At which thickness of a film with (100) faces does the density of states near the Fermi level of VO2 (P4_2/mnm) reach 0.849 states/eV per atom, within 0.020 states/eV per atom? This is answered with LDA calculations in CP2K 2026.2. The available settings are limited to 4.5, 6.8, 9.1 and 11.3 Å.

At 9.1 Å the result is 0.645 states/eV per atom. Below target, direction not yet known. A second run at 4.5 Å yields 0.943 states/eV per atom. Bracketed by 4.5 Å and 9.1 Å. The run at 6.8 Å gives 0.842 states/eV per atom. This is within tolerance. The search ends.

All runs described above are listed below in the order performed.

| thickness (Å) | DOS within 0.2 eV of the Fermi level (states/eV per atom) |
|---|---|
| 9.1 | 0.645 |
| 4.5 | 0.943 |
| 6.8 | 0.842 |